## Searching among crystals of three elements for a given shear modulus

Among 9 crystals of three elements, the search is for a crystal with a shear modulus of 94.58 GPa, within 3.00 GPa, and the candidates are taken one by one and calculated with PBE using CP2K 2026.2.

The table below gives the formation energy of the candidates, taken from earlier calculations.

| candidate | structure | formation energy (eV/atom) |
|---|---|---|
| AlInO3 | R3c | -2.175 |
| Cd2PbSe3 | P-3m1 | -0.523 |
| Pb2SeS | Cm | -0.526 |
| TiPdSi2 | Pmn2_1 | -0.487 |
| Sc3InN | Pm-3m | -1.172 |
| BaTiO3 | cubic perovskite | -3.088 |
| SnPb6Se7 | R-3 | -0.552 |
| LiPbP | P4_2/mmc | -0.175 |
| BaPbO2 | P4/mmm | -1.740 |

The choice of candidates is guided by earlier results for crystals of three elements, in which the shear modulus is mostly lower where the formation energy is higher. For the first candidate, Pb2SeS, the result is 16.17 GPa. The result lies below the target, so the next candidate should have a lower formation energy. This is BaTiO3, whose formation energy is -3.088 eV/atom, and it yields 107.94 GPa. The result lies above the target, so the next candidate should have a higher formation energy. This is AlInO3, whose formation energy is -2.175 eV/atom, and it yields 96.03 GPa. With this result, the crystal in question is identified as the one that was sought, after three runs in total.